**A search of crystals that contain silicon for a prescribed density**

This entry searches 16 crystals that contain silicon for a density of 6.9 g/cm³, allowing a deviation of 0.3 g/cm³. Each candidate is calculated separately with PBEsol in SIESTA 5.4.2.

As a guide, the table below gives the mean atomic mass, which is known for every candidate:

```
candidate,structure,mean atomic mass (u)
Pt2Ru2Si3Ge,Pm,94
SiO2,rutile,20
TiSiO4,Cmmm,23
Si2Sn,P3m1,58
SiGeSn2O8,Imm2,39
SrAl2Si2,P-3m1,40
CdSiBi2,P3m1,140
TiNiSi2,Pmmn,41
Zr2HfTiSi8,Cm,53
HfTiW2Si4,Pm,88
Ti3TaSi4,Pmmm,55
ZrTi2PtSi4,Pm,62
SnSiO4,F-43m,35
Si7Sn,Pmm2,39
Si2GeSnO8,Imm2,31
ZnSiN2,P3m1,30
```

For crystals that contain silicon, previous results indicate that the density is mostly higher where the mean atomic mass is higher. The choice of the next candidate is based on this trend.

The first calculation concerns SrAl2Si2, and the result is 3.0 g/cm³. Being too low, this result points to a crystal with a higher mean atomic mass. The choice falls on Pt2Ru2Si3Ge (94 u), which yields 10.8 g/cm³. The last two results, joined by a straight line, suggest a mean atomic mass of about 67 u. Among the candidates not yet calculated, ZrTi2PtSi4 (62 u) is closest. It gives 6.7 g/cm³. For ZrTi2PtSi4 the result, 6.7 g/cm³, is within the required tolerance. The search is complete after three runs.